At what share of As replaced by P does the lattice parameter a of AlAs (zinc blende) equal 5.527 Å to within 0.010 Å? This is determined by r2SCAN calculations in GPAW 26.7.0. Runs can be performed at 0, 25, 50, 75 and 100 %, and at no other setting.

The search begins at 0 %, where the value obtained is 5.683 Å. With 50 %, the next run gives 5.580 Å. This setting was chosen because the first run, made at the outermost available setting, gave a value above the target, which leaves settings on one side only.

Assuming a straight line through the last two results, the target lies near 76 %. The run is made at the closest available setting, 75 %, and gives 5.530 Å. The result lies within the tolerance, so the search ends here.